# Adjusting the strain along [0001] under uniaxial stress until Mn2TeSe (P-6m2) has the wanted Fermi velocity

For Mn2TeSe (P-6m2), I look for the strain along [0001] under uniaxial stress at which the Fermi velocity comes to 3.177 ×10⁵ m/s, within 0.010 ×10⁵ m/s, using PBEsol in GPAW. Keep in mind that the setup allows -3.6, -2.4, -1.2 and 0 % and nothing else.

My first run is at 0 %. It gives 3.297 ×10⁵ m/s. The first run was made at an extreme of the available settings, and the value obtained was too high. Only the settings on one side therefore remain, and -2.4 % is taken next. It gives 3.181 ×10⁵ m/s. This meets the target 3.177 ×10⁵ m/s within the tolerance, so no further runs are needed.